Pressure as a control on the elastic constant C11 of BeTe (zinc blende)

The aim is to find the pressure at which BeTe (zinc blende) attains an elastic constant C11 of 121.1 GPa, to within 2.0 GPa. Calculations with LDA in Quantum ESPRESSO provide the answer. Runs are available at 0, 2, 4 and 6 GPa and at no other settings.

Starting at 4 GPa, we find 124.4 GPa. This is too high, and a single run does not show which way to go, so a second run follows at 6 GPa. It gives 132.7 GPa. Since the last step points in the wrong direction, the search switches to 0 GPa on the other side. It gives 107.1 GPa. Between 0 GPa and 4 GPa the result crosses the target, so we run 2 GPa next. It yields 115.9 GPa. The target of 121.1 GPa falls between the results for 2 GPa and 4 GPa, and no setting lies between these two. Neither result is within the tolerance. The best available choice is 4 GPa, with 124.4 GPa, while a straight line between the two results reaches the target at about 3.2 GPa.

The runs discussed above appear in order in the following table.

\begin{tabular}{lr}
\hline
pressure (GPa) & C11 (GPa) \\
\hline
4 & 124.4 \\
6 & 132.7 \\
0 & 107.1 \\
2 & 115.9 \\
\hline
\end{tabular}